Searching crystals that contain aluminium for a given formation energy

The question addressed here is which of 14 crystals that contain aluminium reaches a formation energy of −2.5728 eV/atom, allowing a deviation of 0.0800 eV/atom. Candidates were calculated singly with PBEsol in the unnamed code.

The following table lists the volume per atom of each candidate, taken from earlier calculations.

| candidate | structure | volume per atom (Å³) |
|---|---|---|
| Ti2AlMo | P4/mmm | 15.67 |
| Al3Sb5As4P4 | P1 | 24.33 |
| Al3InCo2Ni2 | I4mm | 12.36 |
| TiNbAl12W2 | I4/mmm | 15.16 |
| V2AlC | R-3m | 11.92 |
| Al3NiRu2 | P-3m1 | 12.67 |
| Ti3V3Al2C4 | P-3m1 | 11.49 |
| InAlN2 | P-6m2 | 12.58 |
| Al2In2Sb3As | Cmm2 | 30.03 |
| LuAl2InO6 | P4/mmm | 9.81 |
| BaAl4 | I4/mmm | 22.92 |
| YAl3In2N6 | P3m1 | 10.71 |
| Y3Sc4AlN8 | Pmmm | 12.09 |
| AlGaIn2O6 | P-6m2 | 11.23 |

Earlier results for crystals that contain aluminium show that those with a larger volume per atom mostly have a higher formation energy. This tendency guides the choice of the next candidate. Starting with Ti2AlMo, the result is −0.3487 eV/atom. To lower the result, a candidate with a smaller volume per atom is needed. LuAl2InO6, at 9.81 Å³, gives −2.5384 eV/atom. Since the value is within the tolerance, this crystal is identified as the one sought, and no further candidates need to be examined.